This brief records a search among 10 films that contain tin for a band gap of 2.61 eV (tolerance 0.10 eV). Each candidate is calculated in turn with VASP at the PBEsol level. The table below lists the mean nearest-neighbour distance of each candidate, taken from previous calculations.

```
candidate        crystal structure                    film  mean nearest-neighbour distance (Å)
GeSnTeSe(11-20)                R3m                   4.2 Å                               2.6596
SnPb(001)                     Pmma                  13.4 Å                               2.8909
CdSnP2(11-20)                 P3m1                   6.2 Å                               2.4766
ZnCo2Sn(110)                P4/mmm                   4.3 Å                               2.4855
Sr2TiSnO6(100)                I4/m                   8.4 Å                               2.0387
SnPbTeS(11-20)                 R3m                   8.6 Å                               2.7478
MgSnCS(11-20)                  R3m                   3.8 Å                               2.1344
CdSnSe2(110)                P4/mmm                   8.7 Å                               2.8062
Zr3Sn2O10(110)                   –  7 Å, Sn at the surface                               2.0047
SnF2(001)                 P4_12_12                  12.4 Å                               2.0888
```

Previous calculations on films that contain tin show that a smaller band gap is mostly found together with a larger mean nearest-neighbour distance. The next candidate is chosen with this in mind.

The search starts with CdSnP2(11-20), and the result is 0.15 eV. Since the value falls short of the target, the next candidate has a smaller mean nearest-neighbour distance. This is Zr3Sn2O10(110) (2.0047 Å), which yields 2.64 eV. This crystal therefore meets the requirement, and the search concludes after two runs.